Calculations with r2SCAN in GPAW 26.7.0 were run one candidate at a time to find which of 8 crystals of space group P3_121 gives a band gap of 7.4 eV within 0.1 eV.

From earlier calculations, the volume per atom was available for every candidate:

| candidate | volume per atom (Å³) |
|---|---|
| SiSe2 | 25.6 |
| CdF2 | 12.9 |
| B2S3 | 18.2 |
| B2O3 | 9.1 |
| B2Se3 | 22.0 |
| HgTe | 32.2 |
| GeSe2 | 27.3 |
| TiO2 | 19.7 |

The choice was guided by earlier results for crystals of space group P3_121, among which a larger volume per atom mostly went with a smaller band gap. Run one was done for TiO2 and gave 3.9 eV. The value was below the target. B2O3 followed, with a smaller volume per atom of 9.1 Å³, and yielded 7.4 eV. The requirement was met, and no further crystals were examined.